# Setting number of layers to obtain a target band gap for GaInSe2 (P-3m1)

This search looked for the number of layers that brought the band gap of GaInSe2 (P-3m1) to 1.015 eV, with a tolerance of 0.050 eV, using PBEsol+D3(BJ) in GPAW with local orbitals. The geometries had been relaxed with a different method, PBE+D3(BJ), prior to these calculations. The set of settings at which runs could be made was restricted to 1, 2, 3 and 4 layers.

The search began at 1 layer, which gave 1.561 eV. A value that was too high came from the first run, which had used the setting at the end of the range. The search therefore continued with 2 layers on the only side left, and this run gave 0.992 eV. The tolerance was met at this point, and the search ended.